At which biaxial strain in the (001) plane does the density of Fe (bcc) come to 8.304 g/cm³? The answer is found by calculations with PBEsol in SIESTA. A deviation of up to 0.010 g/cm³ is accepted. Only the settings 0, +1, +2 and +3 % are available for runs.

A first calculation is made at +1 %. It returns 8.378 g/cm³. The value so far is too high. Since stretching a crystal usually lowers its density, the next setting is taken from the side this points to. That setting is +2 %. It gives 8.310 g/cm³. The result is close enough to the target. The search finishes after two runs.